**Band gap of WMo3S8 (single layer) as a function of strain along a shortest lattice vector under uniaxial stress**

Using r2SCAN in GPAW, I searched for the strain along a shortest lattice vector under uniaxial stress at which WMo3S8 (single layer) has a band gap of 1.34 eV, within 0.02 eV. Calculations are possible at 0, +1.5, +3 and +4.5 % only, and at no other setting.

A first calculation at +3 % gives 1.44 eV.

Too high, but from one run alone I could not tell which way to move. A second run at 0 % gives 1.70 eV.

Taking the last two runs and joining them by a straight line gives about +4.2 % for the target. Running +4.5 %, the closest available, gives 1.33 eV.

With this result the search is finished, after three runs in total.